Among 11 crystals that contain germanium, we look for one whose elastic constant C12 lies within 5.00 GPa of 182.14 GPa. The calculations use the unnamed code at the PBE level, one candidate at a time.

Values of formation energy from earlier calculations are available for all candidates:

\begin{tabular}{lrr}
\hline
candidate & structure & formation energy (eV/atom) \\
\hline
Si5GeC4 & I-4 & 0.030 \\
ZrHfSiGeO8 & I-4 & -2.780 \\
Li6WGeS8 & P-42m & -0.914 \\
Si14GeC & P-42m & 0.081 \\
NbGe2 & I4/mmm & -0.278 \\
GeSn5N8 & I-4 & 0.343 \\
Si3Ge3N8 & R-3m & -0.329 \\
GeSn4C3 & P-43m & 0.790 \\
MgZnGe2O6 & R3 & -1.816 \\
La2Ge & P6\_3/mmc & -0.548 \\
Zr2SiGeO8 & I-4 & -2.770 \\
\hline
\end{tabular}

In earlier results for crystals that contain germanium, crystals whose formation energy is higher mostly have an elastic constant C12 that is lower. This trend steers the search.

First, La2Ge is calculated, giving 53.72 GPa. The last result is short of the target, so the search moves to ZrHfSiGeO8, which has a lower formation energy (-2.780 eV/atom). It returns 180.51 GPa. This crystal meets the target of 182.14 GPa, which concludes the search after two runs.